Among 12 crystals that contain phosphorus, a crystal with a density of 6.469 g/cm³, within 0.100 g/cm³, is sought. Each density comes from a PBE calculation in VASP 6.6.1, done one candidate after another.

Each candidate's mean atomic mass is known beforehand and shown in the table below.

```
candidate,structure,mean atomic mass (u)
AgAu3P,Pm-3m,145.95
DyGe3P,P4/mmm,82.27
AlBSb3P2,Pmm2,66.43
MoP3,Fm-3m,47.22
Si2GeP3,R-3m,36.95
ScGa3P2,P4/mmm,52.68
GaP2,fluorite,43.89
In2P,I4_1/amd,86.87
Si2Ge2P,P6/mmm,46.48
In3PN2,P6/mmm,67.24
AlB3P4,P-4m2,22.91
LiNbP2,P-6m2,40.45
```

Among crystals that contain phosphorus, a higher mean atomic mass has mostly gone with a higher density in earlier results. The search uses this as a guide. LiNbP2 is the first candidate. Its density is 4.347 g/cm³. Since the result is too low, In3PN2 is chosen for its higher mean atomic mass (67.24 u). It gives 6.477 g/cm³. This matches the target of 6.469 g/cm³ within the tolerance, and after two runs the crystal sought has been found.